The minimum direct gap across crystals that contain aluminium and how to hit a target

The aim here is to find, among 13 crystals that contain aluminium, one with a minimum direct gap of 0.960 eV to within 0.100 eV. Each candidate is calculated in turn using LAK in VASP.

The volume per atom of every candidate is already known from earlier calculations. The table below collects these values.

```json
[
  {"candidate": "BaZrAl2O6 (R32)", "volume per atom (Å³)": 11.083},
  {"candidate": "ScAlN2 (P3m1)", "volume per atom (Å³)": 12.639},
  {"candidate": "Al2InAsP2 (P3m1)", "volume per atom (Å³)": 23.552},
  {"candidate": "AlAs (Pa-3)", "volume per atom (Å³)": 21.875},
  {"candidate": "YAl2GaN4 (Cm)", "volume per atom (Å³)": 12.748},
  {"candidate": "AlInSbP (P3m1)", "volume per atom (Å³)": 28.614},
  {"candidate": "AlSbN2 (Pmc2_1)", "volume per atom (Å³)": 16.794},
  {"candidate": "Y3Al2InN6 (P31m)", "volume per atom (Å³)": 15.312},
  {"candidate": "AlIn3P4 (Pm)", "volume per atom (Å³)": 25.104},
  {"candidate": "InAlN2 (P-6m2)", "volume per atom (Å³)": 12.900},
  {"candidate": "AlBAsN (R3m)", "volume per atom (Å³)": 12.625},
  {"candidate": "Al3GaSb3As (Cm)", "volume per atom (Å³)": 28.834},
  {"candidate": "ScAl2In3N6 (P31m)", "volume per atom (Å³)": 13.902}
]
```

Earlier results for crystals that contain aluminium show that those with a larger volume per atom mostly have a smaller minimum direct gap, which helps guide the choice here. Our first calculation, for Y3Al2InN6, yields 1.870 eV. The last result is too high, which points to a crystal with a larger volume per atom. For AlAs, with 21.875 Å³, we get 1.021 eV. This is the crystal we were looking for, so the search stops here.